### LiH (rock salt): setting the maximum zone-centre vibration frequency by share of H replaced by I

The question is which share of H replaced by I brings the maximum zone-centre vibration frequency of LiH (rock salt) to 566.65 cm⁻¹, within 40.00 cm⁻¹. Calculations with PET-OMAD-S in UPET answer it. The set of possible settings is limited to 0, 25, 75 and 100 %.

The first run, at 100 %, gives 179.08 cm⁻¹.
The first setting lay at the edge of the range. The resulting value was too low. The search could only continue in one direction. It continued with 75 %. The value there is 296.91 cm⁻¹.
A straight line through the last two runs reaches the target near 18 %. The nearest available setting is 25 %. It gives 583.75 cm⁻¹.
The value falls inside the tolerance. The search took three runs in all.